The question here is what biaxial strain in the (100) plane brings the volume per atom of Nb3W (P4/mmm) to 17.690 Å³, within 0.009 Å³. Runs with PET-OMat-S in UPET are used to find it. The settings covered by the runs are -0.8, 0, +0.8 and +1.6 %. No other settings can be checked with this data.

The first setting tried is 0 %, and the result is 17.642 Å³. The value so far is too low. Since stretching a crystal usually gives it more volume, the next run uses +1.6 %, which gives 17.760 Å³. A straight line through the last two runs reaches the target at about +0.65 %. The nearest available setting is +0.8 %, which gives 17.689 Å³. The result is within the tolerance, so the search stops here.